Searching crystals that contain selenium for a wanted minimum direct gap

Goal: among 11 crystals that contain selenium, one with a minimum direct gap of 2.94 eV, within 0.03 eV. I run PBE+D3(BJ) in GPAW on the candidates one after the other. Here is the mean nearest-neighbour distance of each candidate, as known from earlier work:

```
candidate	mean nearest-neighbour distance (Å)
Sb3AsSe3 (R3m)	2.4867
Zr3TiSe8 (Pmm2)	2.5598
SnSeS (P1)	2.6235
Mo3TeSe4S (Cm)	2.5021
Zn2TeSe (P-4m2)	2.5125
Ga2HgSe4 (I-4)	2.4758
W2TeSe3 (P2_1/m)	2.5650
ZrSn2Se2S4 (P3m1)	2.6037
Mg2SeS (P3m1)	2.4679
Zr2Se3S (P3m1)	2.6383
Cd2HgSeS2 (P3m1)	2.5531
```

For crystals that contain selenium, earlier results suggest that when the mean nearest-neighbour distance is larger, the minimum direct gap is mostly smaller. That guides my next pick.

For ZrSn2Se2S4, the first candidate, the result is 1.13 eV. Too low. I moved to Ga2HgSe4, whose mean nearest-neighbour distance is smaller (2.4758 Å), and got 0.99 eV. The result for Ga2HgSe4 moved away from the target, against the rule of thumb, so the mean nearest-neighbour distance is not all that counts. To bring the value up I chose Mg2SeS, whose mean nearest-neighbour distance of 2.4679 Å is smaller. Its result is 2.93 eV. Close enough to 2.94 eV. This is the one.